## Determination of the biaxial strain in the (010) plane that yields a prescribed mean nearest-neighbour distance in Ga2B3N5 (Cm)

A sequence of runs with PBEsol in VASP is carried out to identify the biaxial strain in the (010) plane at which the mean nearest-neighbour distance of Ga2B3N5 (Cm) equals 1.6546 Å within 0.0020 Å. The settings considered here are restricted to -1.5, -0.75, 0, +0.75 and +1.5 %.

A first calculation at 0 % gives 1.6370 Å. It is known that stretching a crystal usually moves its atoms apart. With the current value too low, the calculation was therefore repeated at +1.5 %, which yielded 1.6539 Å. The target is thus reached within the tolerance, and the search was completed after two runs.